# Selection from point defects in crystals that contain phosphorus by change in volume per atom

The search covers 11 point defects in crystals that contain phosphorus, with a target change in volume per atom of -0.57 % and a tolerance of 0.10 %. Calculations are made with LDA in GPAW 26.7.0, one candidate at a time. Values of distance to the site's neighbours already calculated for the candidates are collected in the following table.

\begin{tabular}{lrrr}
\hline
candidate & crystal structure & defect & mean distance to neighbours (Å) \\
\hline
Al4GaP5 & I-4 & Se-doped, cell of 30 atoms & 2.4985 \\
Y4P2S3 & P-6m2 & Cl-doped, cell of 27 atoms & 2.6624 \\
MoP & P6\_3/mmc & 25\% S & 2.4211 \\
Mg2SnPCl3 & P4/mmm & Si-doped, cell of 28 atoms & 2.6705 \\
NiSi3P4 & I-42m & Al-doped, cell of 32 atoms & 2.3296 \\
In2AsP & P-4m2 & 12.5\% Pb & 2.6845 \\
Li4Zn4AsP3 & P-43m & Al-doped, cell of 24 atoms & 2.7074 \\
Al3GaP4 & Cc & 6.25\% C & 2.0180 \\
Al2GaAsP2 & I-4m2 & 25\% Pb & 2.6864 \\
Al2Ga2As3P & Pm & 16.7\% Si & 2.4036 \\
Al5AsP4 & R3m & Se-doped, cell of 40 atoms & 2.4974 \\
\hline
\end{tabular}

Earlier results for point defects in crystals that contain phosphorus show that those with a larger distance to the site's neighbours mostly have a larger change in volume per atom. This is used to guide the choice of candidates. For In2AsP with 12.5% Pb, the first candidate, the change in volume per atom comes out as 2.98 %. Since the value is too high, Al-doped NiSi3P4 is calculated next for its smaller distance to the site's neighbours of 2.3296 Å. The result is 0.88 %. A linear estimate from the last two results places the target near a distance to the site's neighbours of 2.0846 Å. The closest remaining candidate, Al3GaP4 with 6.25% C at 2.0180 Å, yields -3.08 %. For the target of -0.57 %, the search was concluded without a result. It is inferred from the computed values and the search rule that a distance to the site's neighbours between 2.0180 Å and 2.3296 Å would be needed. No untried candidate is found in that window. The closest computed value, 0.88 %, belongs to Al-doped NiSi3P4.